Task: find the share of Se replaced by Te that brings the mean nearest-neighbour distance of HfTaSe2S2 (single layer) to 2.5964 Å. The result may deviate by 0.0040 Å. We compute with MACE-MPA-0 in MACE. We can run the calculation at 0, 25, 50, 75 and 100 %, and at no other setting.

At 75 %, the first run yields 2.5827 Å. Too low. A single run cannot show the direction. The next run is at 25 %. It yields 2.5502 Å. Draw a straight line through the last two points. It meets the target near 96 %. At 100 %, the closest setting, we get 2.6052 Å. No available setting meets the target of 2.5964 Å. It falls between the results for 75 % and 100 %. These two settings are neighbours. Neither is close enough. The nearer one is 100 % at 2.6052 Å. Linear interpolation puts the target near 90 %.

The next table gives each run from this solution in sequence.

| share replaced (%) | mean nearest-neighbour distance (Å) |
|---|---|
| 75 | 2.5827 |
| 25 | 2.5502 |
| 100 | 2.6052 |